The question here is at which biaxial strain in the (0001) plane the strain normal to the plane of TiNiCl6 (R3) reaches -1.1 %, to within 0.1 %. We answer it with rev-vdW-DF2 calculations in VASP 6.6.1. The set of possible runs is fixed: -3, -1.5, +1.5 and +3 %.

Starting at -1.5 %, the result is 0.6 %. The value so far is too high. Since a crystal that is stretched in a plane usually gets thinner across it, the next run moves to +1.5 %, which gives -0.6 %.

A linear estimate from the last two runs gives about +2.8 %. The nearest setting we can use is +3 %, and it yields -1.1 %. That is close enough to the target of -1.1 %, and the search stops after three runs.